**Reaching a target density in CaLaAuSi3 (Amm2) by varying the biaxial strain in the (001) plane**

The task is to find the biaxial strain in the (001) plane that brings the density of CaLaAuSi3 (Amm2) to 5.970 g/cm³, within 0.009 g/cm³. Each run is an r2SCAN calculation in VASP. Only the settings -2.25, -1.5, -0.75 and 0 % are open to us.

The first run, at 0 %, gives 5.781 g/cm³. So far the value is too low. We know that stretching a crystal usually lowers its density. The search therefore moves to −1.5 %. The result is 5.905 g/cm³. A linear estimate from the last two runs points to about −2.29 %. The closest setting we can use is −2.25 %. The result there is 5.968 g/cm³. The target was 5.970 g/cm³. This result lies within the tolerance, so we stop after three runs.